The task is to find the biaxial strain in its plane at which the band gap of InS (single layer) reaches 1.545 eV, within 0.050 eV. Calculations with PBEsol+D3 in SIESTA answer it. Settings are fixed in advance. They are 0, +1.5, +3 and +6 %, and runs are possible at these only.

At 0 %, the first calculation gives 2.064 eV. The first run used the setting at one end of the range. Its value was too high. Only settings on one side remain. The next run uses +1.5 %. It gives 1.796 eV. The last two runs define a straight line. It meets the target near +2.9 %. The run is made at +3 %, the nearest setting, and gives 1.520 eV. That is close enough to 1.545 eV. No further runs are needed.